## Co5Ir (Amm2): finding the pressure that gives the wanted lattice parameter b

I wanted the pressure at which Co5Ir (Amm2) has a lattice parameter b of 2.578 Å, to within 0.001 Å. To find it, I ran SevenNet-0 in SevenNet. The only settings available for runs are 0, 1.5, 3 and 6 GPa.

The first run, at 0 GPa, gives 2.587 Å.

The result so far is too high. Since pressure usually shortens the lattice parameters, I moved to 3 GPa, which gives 2.578 Å. That is close enough to 2.578 Å, so I ended the search here.